Dependence of the lattice parameter b of YSc5N6 (P2/m) on share of Sc replaced by Al

Calculations with PET-MAD-S 1.6+D3(BJ) in UPET are used to find the share of Sc replaced by Al at which the lattice parameter b of YSc5N6 (P2/m) is 3.1141 Å, within 0.0200 Å. The available runs are restricted to 0, 20, 60, 80 and 100 %, and no intermediate settings can be computed.

Starting at 60 %, the calculation returns 3.0754 Å. The first result lies below the target, but the direction in which to proceed cannot be inferred from one run. At 20 %, the value is 3.1547 Å. Between 20 % and 60 %, two neighbouring settings, the result passes through the target value of 3.1141 Å, yet neither setting gives a result within the tolerance. 60 % is the closer of the two, with 3.0754 Å. By linear interpolation, the target would be reached at about 40 %.